### Screening crystals of space group P-4m2 for a target effective electron mass

Using r2SCAN in VASP, we look for a crystal with an effective electron mass of 0.370 mₑ, within 0.070 mₑ, among 10 crystals of space group P-4m2. The candidates are calculated one by one. For the geometry, we used structures that had already been relaxed with PBEsol. From earlier calculations we already know the minimum direct gap of every candidate. Here they are:

| candidate | minimum direct gap (eV) |
|---|---|
| Li4Ti2SiGeO10 | 4.3 |
| HfGeO4 | 1.7 |
| AlBN2 | 3.6 |
| Zr2HfGeO8 | 1.5 |
| Li4Ti2SiPbO10 | 2.5 |
| GaBP2 | 0.9 |
| Li4Ti2SiSnO10 | 4.1 |
| TiSiC2 | 0.8 |
| MgCdTe2 | 2.1 |
| ZrGeO4 | 1.6 |

To choose the next candidate, we use a trend seen in earlier results for crystals of space group P-4m2: those with a larger minimum direct gap mostly have a larger effective electron mass.

We start with Li4Ti2SiGeO10. Its effective electron mass is 2.463 mₑ.

The value is too high, so we choose Zr2HfGeO8, which has a smaller minimum direct gap of 1.5 eV. The calculation gives 0.377 mₑ.

That meets the target of 0.370 mₑ within the tolerance, so this is the crystal we wanted.